The task is to find, among 10 crystals of space group P4/nmm that contain fluorine, a crystal with an elastic constant C11 of 70 GPa, within 2 GPa. Candidates are calculated one at a time with PBEsol in VASP 6.6.1. Earlier calculations give the following values of formation energy for the candidates.

<table>
<tr><th>candidate</th><th>formation energy (eV/atom)</th></tr>
<tr><td>BaIF</td><td>-2.996</td></tr>
<tr><td>CaZnSbF</td><td>-1.722</td></tr>
<tr><td>BaSrF4</td><td>-3.935</td></tr>
<tr><td>CaHF</td><td>-2.269</td></tr>
<tr><td>BaBrF</td><td>-3.230</td></tr>
<tr><td>BaCuSF</td><td>-2.115</td></tr>
<tr><td>SrHF</td><td>-2.256</td></tr>
<tr><td>CaIF</td><td>-2.910</td></tr>
<tr><td>LaTeF</td><td>-2.733</td></tr>
<tr><td>BaClF</td><td>-3.341</td></tr>
</table>

In earlier results for crystals of space group P4/nmm that contain fluorine, the elastic constant C11 is mostly higher when the formation energy is higher. This relation is used to select the next candidate.

For CaZnSbF, the first candidate, the elastic constant C11 comes out as 120 GPa. With the result too high, the search turns to a lower formation energy. BaBrF, with -3.230 eV/atom, gives 71 GPa. This crystal therefore meets the criterion, and the search stops after two runs.